Finding the biaxial strain in the (100) plane that gives SnSiO4 (C2) a target minimum direct gap

For SnSiO4 (C2), the minimum direct gap should come to 2.269 eV, within 0.010 eV. Calculations with PBE in VASP determine the biaxial strain in the (100) plane needed. Calculations are available only at the following settings: -1.5, 0, +1.5 and +3 %.

A first calculation at 0 % yields 2.449 eV. Since the result is too high and one run cannot tell the direction, a second run follows at -1.5 %. It gives 2.510 eV. The last step went the wrong way, so +1.5 %, on the other side, comes next. It gives 2.370 eV. From the last two runs, a linear estimate gives about +3.7 %. The closest available setting, +3 %, yields 2.265 eV. This lies within the tolerance of the target, so the search ends after four runs.